One at a time, 9 crystals of space group Cm are calculated with HSE06 in the unnamed plane-wave code until one has a band gap of 1.380 eV, within 0.100 eV. Each candidate's mean atomic mass is known beforehand. The values are as follows.

| candidate | mean atomic mass (u) |
|---|---|
| Mg2Zr3TiO10 | 33.1 |
| Al2GaCd3Sb3Te3 | 100.7 |
| ZnGaCuSe3 | 72.6 |
| TiAu4Pt4 | 179.6 |
| CuAg2C3S3N3 | 37.8 |
| Cu2HgSiTeSeS2 | 78.3 |
| ZnAlCuSe3 | 65.5 |
| ZrHfV4 | 78.9 |
| ZnInCuSe3 | 80.1 |

For crystals of space group Cm, earlier results link a higher mean atomic mass with a smaller band gap in most cases. That trend steers the choice of candidate.

For TiAu4Pt4, the first candidate, the band gap is 0.000 eV. The result falls short. Choosing a lower mean atomic mass leads to Al2GaCd3Sb3Te3 (100.7 u), which gives 1.316 eV. Having found the crystal that meets the target, the search stops after two runs.